# Targeting a given minimum direct gap within crystals that contain nitrogen

The question is which of 14 crystals that contain nitrogen has a minimum direct gap of 1.40 eV, within 0.10 eV. The minimum direct gap is calculated with HSE06 in PySCF 2.15.1, one candidate at a time. Geometries come from a separate, earlier relaxation with PBEsol. Known values of mean atomic mass for the candidates are as follows.

```
candidate  structure  mean atomic mass (u)
YScGaN3         P3m1                 40.93
Au4BrN         P-43m                146.97
Al3P2N          P3m1                 26.15
ScBN2           P3m1                 20.95
Al3InN4         P3m1                 31.47
ZnGeN2           R3m                 41.51
AlBPN           P3m1                 20.69
InBN2           P3m1                 38.41
InAlN2         P-4m2                 42.45
Sc3AlN4        P-43m                 27.23
Al2GaInN4      P-42m                 36.82
Ag4BrN         P-43m                 87.57
AlN        NiAs type                 20.49
Al2GaN3         P3m1                 27.62
```

Among crystals that contain nitrogen, a higher mean atomic mass mostly goes with a smaller minimum direct gap, according to earlier results. The search uses this trend to pick the next candidate.

1. Calculation starts with Al3InN4, whose minimum direct gap comes out at 2.55 eV.
2. The next candidate, InAlN2, has a higher mean atomic mass of 42.45 u, chosen because the last result was too high. Its result is 2.27 eV.
3. The last two results, taken along a straight line, suggest a mean atomic mass of roughly 76.57 u. Among the candidates left, Ag4BrN with 87.57 u is the closest match and gives 1.23 eV.

After three runs, the search stops short of its aim. The accumulated results and the guiding rule place the mean atomic mass of the wanted crystal between 42.45 u and 87.57 u. None of the remaining candidates lies in that interval, and the nearest value obtained was 1.23 eV, for Ag4BrN.